At which share of Ca replaced by Cd does the density of CaF2 (fluorite) reach 3.57 g/cm³, within 0.20 g/cm³? This is answered with WC calculations in Quantum ESPRESSO 7.5. The accessible settings are limited to 0, 25, 50, 75 and 100 %, and no intermediate values can be run.

At 25 %, the first run gives 4.01 g/cm³. This is too high, and one run does not show which way to go, so a second run is made at 75 %. It gives 5.57 g/cm³. From a linear estimate through the last two runs, the target lies near 11 %. The run at 0 %, the closest available, gives 3.25 g/cm³. No setting meets the tolerance. The target of 3.57 g/cm³ lies between the results for 0 % and 25 %, which are neighbouring settings, but neither result is close enough. The closest is 0 %, with 3.25 g/cm³. A straight line between the two results reaches the target at about 11 %.

In order of execution, the runs discussed so far are summarized below.

\begin{tabular}{lr}
\hline
share replaced (\%) & density (g/cm³) \\
\hline
25 & 4.01 \\
75 & 5.57 \\
0 & 3.25 \\
\hline
\end{tabular}